For WTeSe (single layer), the biaxial strain in its plane is varied until the minimum direct gap equals 1.19 eV within 0.02 eV. All runs use PBE in GPAW. The available settings are limited to 0, +1.5, +3 and +4.5 %.

At 0 %, the first result is 1.35 eV.

An extreme setting was used first and produced a result above the target. Only one side of the range is left to search. +1.5 % gave 1.19 eV. The target of 1.19 eV is met within the tolerance. The search is complete after two runs.